Co2NiRuSi8 (P4/mmm) and the pressure needed for a target density

At which pressure does the density of Co2NiRuSi8 (P4/mmm) reach 5.39 g/cm³, within 0.01 g/cm³? Calculations with PBEsol in VASP 6.6.1 answer this. We can compute the crystal only at 0, 2, 4, 6 and 8 GPa.

The search opens at 0 GPa with a result of 5.28 g/cm³. So far the result is too low, and physics points the way: pressure raises the density. The search therefore tries 4 GPa and obtains 5.39 g/cm³. The run at 4 GPa, with 5.39 g/cm³, meets the target of 5.39 g/cm³. The search takes two runs.